At which pressure does Pd4SiGe (P-6m2) have a mean nearest-neighbour distance of 2.542 Å? We accept a deviation of 0.001 Å. The calculations use PET-MAD-S 1.6 in UPET. The available settings are 0, 1.5, 3, 4.5 and 6 GPa. No other values can be used.

The search starts at 0 GPa, with a result of 2.550 Å.

The current value is too high. Because pressure usually brings the atoms closer together, the next setting is 1.5 GPa. This run gives 2.542 Å.

That meets the target of 2.542 Å. No more runs are needed.